## Screening crystals of 5 elements by band gap

Here the search runs over crystals, not settings: 12 crystals of 5 elements, each calculated in turn with PBE in GPAW, until one has a band gap of 3.111 eV within 0.100 eV. The crystal structures were relaxed beforehand with another method, PBEsol. For guidance we use the mean atomic mass, which is known for all candidates:

```
candidate,mean atomic mass (u)
CoPdPt2Si2Ge2 (Pm),94.6
Mg3ZnCd2Se3S3 (P31m),58.0
Sc2Zn2AlGaO8 (Pm),31.8
Sn2Pb3Te3SeS (C2),135.3
BaZrHfPbO6 (Pmmm),71.0
Rb2Ti2Au2PN3 (Fmm2),73.4
BaSr3Mg2P3Cl3 (Cm),54.0
NaLiTaNbO6 (C2),40.0
ScNbAlGaSb2 (Cm),79.7
ZrHfSnPb3O9 (P3m1),76.9
GaIn2Cu3Se3S3 (P31m),68.6
In6BiSbAs2P2 (C2),102.6
```

Earlier results for crystals of 5 elements show that those with a higher mean atomic mass mostly have a smaller band gap. We use this to guide the choice.

The calculation for BaZrHfPbO6, the first candidate, gives 3.466 eV. This lies above the target. A crystal with a higher mean atomic mass comes next, namely ZrHfSnPb3O9 (76.9 u), and the result is 3.041 eV. So this is the crystal we wanted, found after two runs.